At which pressure does Re (hcp) reach a density of 22.048 g/cm³, within 0.040 g/cm³? We answer this with LDA calculations in Quantum ESPRESSO 7.5. Only the settings 0, 5, 10 and 15 GPa are available for runs.

Starting at 0 GPa, the calculation yields 21.568 g/cm³. It is known that pressure raises the density. As the current value is too low, the search moves to 10 GPa and obtains 22.076 g/cm³.

This lies within the tolerance of the target, so the search ends after two runs. Between the runs, an interpolation puts exactly 22.048 g/cm³ at about 9.45 GPa.